The Debye temperature of crystals that contain potassium: looking for a target value

Which of 12 crystals that contain potassium has a Debye temperature of 354 K, within 10 K? To find out, the Debye temperature was calculated for one candidate after another with LDA in VASP.

Earlier calculations give the volume per atom for every candidate, as shown in the following table.

| candidate | volume per atom (Å³) |
|---|---|
| KNbO3 (R3m) | 12.8 |
| K2SnBi2S6 (P-31m) | 26.3 |
| K2S (antifluorite) | 31.1 |
| KTaO3 (cubic perovskite) | 12.4 |
| RbKSn2O3 (R-3m) | 20.8 |
| K2TaNbSe6 (P4/mmm) | 25.2 |
| CsK2Cl3 (C2/m) | 27.1 |
| CsK3Cl4 (Im-3m) | 26.5 |
| K2TeCl6 (Fm-3m) | 26.0 |
| K2Te (antifluorite) | 41.7 |
| KZnF3 (cubic perovskite) | 12.6 |
| Cs5KCl6 (C2/m) | 30.4 |

Among crystals that contain potassium, previous results show that the Debye temperature is mostly lower where the volume per atom is larger, so the choice was guided by the volume per atom. First, CsK3Cl4 was calculated, and the result is 247 K. The value is below the target, so the next candidate has a smaller volume per atom. This is RbKSn2O3 (20.8 Å³), which gives 276 K. As this is too low, a crystal with a smaller volume per atom was needed, and KNbO3, at 12.8 Å³, gives 517 K. The closest result obtained was 276 K, for RbKSn2O3. According to the trend in the results and the guiding rule, a volume per atom between 12.8 Å³ and 20.8 Å³ would be needed, but no candidate left to try had a value in that range, and so the search was brought to an end at this point.